### Screening of crystals that contain boron for shear modulus

This memo describes a search among 10 crystals that contain boron for one with a shear modulus of 125 GPa, within 6 GPa. Candidates are calculated one by one with HSE06 in the unnamed plane-wave code.

The following table summarises the formation energy of the candidates, taken from earlier calculations.

<table>
<tr><th>candidate</th><th>formation energy (eV/atom)</th></tr>
<tr><td>AlB2SbAsP (Cm)</td><td>-0.013</td></tr>
<tr><td>Ta3NbB4 (Pm-3m)</td><td>-0.767</td></tr>
<tr><td>Al2B4Sb2AsP3 (Cm)</td><td>-0.065</td></tr>
<tr><td>WB (I4_1/amd)</td><td>-0.389</td></tr>
<tr><td>NiB (Cmcm)</td><td>-0.239</td></tr>
<tr><td>VWB4 (Pmma)</td><td>-0.414</td></tr>
<tr><td>GaB2SbAs2 (P3m1)</td><td>0.052</td></tr>
<tr><td>In3BN4 (P-43m)</td><td>0.089</td></tr>
<tr><td>TaVB4 (Pmma)</td><td>-0.734</td></tr>
<tr><td>TaNb3B4 (Pm-3m)</td><td>-0.748</td></tr>
</table>

Previous results for crystals that contain boron suggest that a higher formation energy is mostly accompanied by a lower shear modulus. The next candidate is chosen on this basis.

The first candidate is In3BN4, whose shear modulus comes out as 89 GPa.

Since the result falls short of the target, the next candidate should have a lower formation energy. This is Al2B4Sb2AsP3 (-0.065 eV/atom), which gives 81 GPa.

Against the expected tendency, Al2B4Sb2AsP3 gives a result further from the target. The formation energy evidently does not determine the outcome on its own, and the search proceeds. With the result too low, a candidate with a lower formation energy is selected, namely NiB at -0.239 eV/atom. It yields 123 GPa.

The crystal sought has thus been found after three runs.